Target work function of FeS (sheet) and the corresponding share of Fe replaced by Au

A work function of 4.860 eV, within 0.010 eV, was sought for FeS (sheet) by varying the share of Fe replaced by Au. All runs were performed with PBE in CP2K. Only the values 0, 5.56, 12.5 and 25 % can be sampled in the calculations.

At 25 %, the first calculation yielded 4.596 eV. Since the first run, at the outermost setting, gave too low a value, only one direction was left open. Accordingly, 12.5 % was examined next, and 4.660 eV was obtained. Continuing in the same direction, a run was made at 5.56 %, which yielded 4.791 eV. By a linear estimate, the target is reached at about 1.9 %. The run at the nearest setting, 0 %, yielded 4.865 eV. With this, the target was reached to within the tolerance after four runs in total.